Which of 14 crystals that contain nickel has a formation energy of -1.48 eV/atom, within 0.05 eV/atom? The formation energy is calculated for one candidate at a time with PBE in VASP 6.6.1.

The mean nearest-neighbour distance of each candidate is known from earlier calculations. The table lists it.

```
candidate	mean nearest-neighbour distance (Å)
Fe4Ni3Pt (C2/m)	2.5081
Fe2NiPt (C2/m)	2.5534
RbKNiO2 (Cmcm)	2.1501
NiBiO3 (P4mm)	2.0102
Fe3NiAs4 (Pm)	2.3222
Ti4CoNiCu2 (P4mm)	2.5558
CoNi2Pt (P4mm)	2.5211
NiPtRu2 (C2/m)	2.6201
Fe2CoNi2 (Imm2)	2.4889
MnFeNi3Pd3 (P-4m2)	2.6242
FeNi2 (Cmcm)	2.4835
Mg2Ni3B (R-3m)	2.3336
Li3VNi3O8 (R-3m)	1.9603
Al3NiRu (I4mm)	2.5332
```

Among crystals that contain nickel, those with a larger mean nearest-neighbour distance mostly have a higher formation energy. Earlier results show this. The search uses it. RbKNiO2 goes first and gives -1.16 eV/atom. The value is too high. So the next pick is NiBiO3, whose mean nearest-neighbour distance is smaller, at 2.0102 Å. It gives -0.92 eV/atom. Against the rule of thumb, NiBiO3 moved the result further from the target. The mean nearest-neighbour distance alone does not settle it. The search continues. Being above the target, this points to a smaller mean nearest-neighbour distance, so we try Li3VNi3O8 at 1.9603 Å. It yields -1.50 eV/atom. Its value meets the target of -1.48 eV/atom. This is the crystal that was looked for.